The minimum direct gap of Al2AsP (P3m1) as a function of biaxial strain in the (11-20) plane

My aim in this section is to find the biaxial strain in the (11-20) plane at which Al2AsP (P3m1) attains a minimum direct gap of 1.679 eV, to within 0.030 eV. The calculations were done with PBEsol, using the unnamed code. Calculations are available only at the following settings: -4.5, -3, -1.5 and 0 %.

The run at 0 %, with which I began, gives 1.806 eV. I began at one end of the range of settings, and the result there was too high. All remaining candidates lie on the opposite side, so the second run uses -3 %. It gives 1.493 eV. The straight line through the previous two results meets the target near -1.2 %. I chose -1.5 % as the closest setting and obtained 1.672 eV. This lies within the tolerance of the target, so I end the search here, after three runs.